Which of 14 crystals of space group R3m has an electronic permittivity of 6.247, within 0.300? To answer this, candidates are calculated one after another with PBE in VASP 6.6.1. Earlier calculations give the following values of band gap for the candidates.

| candidate | band gap (eV) |
|---|---|
| CsKICl | 3.793 |
| ScBN2 | 2.529 |
| MgHfTiPbO6 | 2.695 |
| SnPbO2 | 1.118 |
| Al7As5P2 | 1.417 |
| BaTi2PbO6 | 2.610 |
| KNO3 | 2.969 |
| CsScPBr | 1.801 |
| AlAsO3 | 3.799 |
| MgTiO3 | 2.269 |
| Na2ZrAlBO6 | 3.010 |
| LiCNO | 4.795 |
| MgSiN2 | 1.444 |
| Rb2PtBr3Cl3 | 1.594 |

Earlier results for crystals of space group R3m show that those with a larger band gap mostly have a lower electronic permittivity. This was used to guide the choice of the next candidate. Starting with KNO3, the calculated electronic permittivity is 2.133. This is too low, so a crystal with a smaller band gap is next: SnPbO2, whose band gap is 1.118 eV. It gives 10.107. A linear estimate from the last two results points to a band gap of about 2.014 eV. The closest remaining candidate is CsScPBr, with 1.801 eV, which gives 6.153. The result matches the target of 6.247 within the tolerance, so this crystal is the one sought.